Using vdW-DF-C09 in SIESTA 5.4.2, we look for the biaxial strain in the (100) plane at which VWC2 (Pmm2) has a mean nearest-neighbour distance of 2.1352 Å, give or take 0.0010 Å. Calculations are only available at the following settings: -2.25, -1.5, -0.75 and 0 %.

The first run, at -2.25 %, gives 2.1213 Å.

With the value too low at this point, the physics helps: stretching a crystal usually moves its atoms apart. Following that, the next setting is -0.75 %, which gave 2.1354 Å.

With that, the result is within the tolerance and the search is done.

If we interpolate between the runs, the value of exactly 2.1352 Å lies at about -0.771 %.